**Finding the pressure that gives Sr2ZrRuO6 (P4/mmm) a target density**

Search for Sr2ZrRuO6 (P4/mmm): at what pressure is the density equal to 5.703 g/cm³, within 0.030 g/cm³? Each run is a MACE-MPA-0 calculation in MACE 0.3.16. Runs are available only at 0, 4, 8 and 16 GPa.

The first run is at 0 GPa. It gives 5.584 g/cm³.
The value so far is too low. Since pressure raises the density, the next setting is 4 GPa. It gives 5.722 g/cm³.
This is within the tolerance. The search ends.
For exactly 5.703 g/cm³, interpolation between runs gives about 3.45 GPa.